Among 13 crystals that contain yttrium, a crystal is sought whose band gap equals 6.680 eV, within 0.200 eV. Each candidate is calculated in turn with SCAN in VASP. The crystal structures were relaxed beforehand with r2SCAN. The table below gives the mean atomic mass of each candidate, which is available in advance.

\begin{tabular}{lrr}
\hline
candidate & structure & mean atomic mass (u) \\
\hline
Y2Sc2AlN5 & C2/m & 36 \\
YAlIn2N4 & C2/m & 50 \\
Y2Mg3Cd5 & Amm2 & 81 \\
LaYAl2O6 & P4/mmm & 38 \\
YScAl2N4 & Cm & 30 \\
Y3ZnAg2 & P-3m1 & 91 \\
YH2Cl & P6/mmm & 32 \\
Y5Pb3 & P6\_3/mcm & 133 \\
Y4P2Te3 & P-43m & 89 \\
Y2Re4SiGeC2 & Amm2 & 105 \\
Na3YCl6 & P2\_1/c & 37 \\
Y3InN4 & R-3m & 55 \\
YPO4 & I4\_1/amd & 31 \\
\hline
\end{tabular}

Earlier results for crystals that contain yttrium show that those with a higher mean atomic mass mostly have a smaller band gap, and this guides the choice.

First in line is Y3ZnAg2. Its calculated band gap is 0.000 eV.

Since the result falls short of the target, the next candidate is YPO4, with a lower mean atomic mass of 31 u. Its result is 6.576 eV.

The result matches the target of 6.680 eV within the tolerance, so this is the crystal that was looked for.